GaAg2BSe4 (I-4): which share of Se replaced by Te gives a lattice parameter c of 10.047 Å, to within 0.020 Å? Calculations with PBEsol+D3 in SIESTA 5.4.2 should answer this. The available settings are 0, 25, 50, 75 and 100 %. No runs are possible between or beyond them.

Began at 75 % and got 10.647 Å. That is above the target. With only one point the direction is unclear, so a second run at 100 %, giving 11.171 Å. The last two runs, joined by a straight line, meet the target at roughly 46 %. Using 50 %, the nearest available, gives 10.482 Å. Drawing a straight line through the last two points puts the target near 18 %. The closest setting on offer is 25 %. Result: 10.114 Å. Not there yet, though the trend is right. The run at 0 % gives 9.995 Å. Between 0 % and 25 % there is no further setting, and the target of 10.047 Å sits between them. Neither result is within tolerance. Nearest: 0 %, giving 9.995 Å. Interpolating linearly gives about 11 %.